We wish to determine the strain along [001] under uniaxial stress that brings the uniaxial stress of BaSrTi2O6 (P4/mmm) to 6.360 GPa, to within 0.700 GPa. The calculations are made in UPET 0.3.1 with PET-OMat-S. The available settings are limited to -3, -1.5, +1.5 and +3 %, and the answer must be sought among these.

We begin at -3 % and obtain -8.275 GPa. The value so far is too low. We know that more stretching needs more tensile stress, so the next setting to try is -1.5 %. It gives -3.847 GPa. Assuming a straight line through the two most recent points, we expect the target at about +2.0 %. The run at +1.5 %, the nearest available setting, gives 3.329 GPa. The last two runs define a straight line, which crosses the target at approximately +2.8 %. At the nearest available setting, +3 %, we obtain 6.198 GPa. This is within the tolerance of the target, so the search ends here after four runs.

For reference, every run from the preceding steps is collected in the following table, in the order of execution.

| strain (%) | uniaxial stress (GPa) |
|---|---|
| -3 | -8.275 |
| -1.5 | -3.847 |
| 1.5 | 3.329 |
| 3 | 6.198 |